We now use VASP and PBEsol to find out at what share of F replaced by O the density of states near the Fermi level of Ag2F (CdI2 type) comes to 0.124 states/eV per atom, allowing a tolerance of 0.020 states/eV per atom. We are limited to a fixed set of settings here, namely 0, 25, 50, 75 and 100 %, so no other values can be chosen.

Our first calculation is at 75 %. The result is 0.442 states/eV per atom. We are above the target, and we cannot tell from one result which way to go. A run at 50 % gives 0.267 states/eV per atom. If we draw a straight line through the last two results, it meets the target at roughly 30 %. We therefore run at 25 %, the closest available setting, and get 0.157 states/eV per atom. The last step went the right way but not far enough, so we go further, to 0 %. This gives 0.116 states/eV per atom. That falls within the tolerance, and the search is complete.